# SiGeSn2O8 (Cmmm): finding the pressure that gives the wanted band gap

Goal: a band gap of 1.502 eV for SiGeSn2O8 (Cmmm), within 0.020 eV, by adjusting the pressure. Calculations: PBEsol, VASP. The only settings available for runs are 0, 2, 4 and 8 GPa.

First run: 0 GPa, result 1.397 eV.

Since the starting setting was already an extreme one and the result was too low, I could only move in one direction. The next run, with 4 GPa, gives 1.597 eV.

A straight line through the last two runs reaches the target at about 2.1 GPa. The nearest setting available is 2 GPa, which gives 1.498 eV.

The target of 1.502 eV is met within the tolerance, and the search stops.